The aim was to find the biaxial strain in the (100) plane that brings the volume per atom of HfV2O6 (C222) to 20.271 Å³, within 0.020 Å³. I calculated it with PBE in VASP. I can only run the calculation at the following settings: -3, -2, -1 and 0 %.

I started at 0 %, which gives 20.702 Å³. The current value is too high. From physics, stretching a crystal usually gives it more volume. The next setting is therefore -2 %, and there the value is 20.421 Å³. The linear estimate from the last two runs is about -3.1 %. I used -3 %, the nearest setting available, and it gives 20.270 Å³. The result meets the target of 20.271 Å³ within the tolerance, so the search ends after three runs.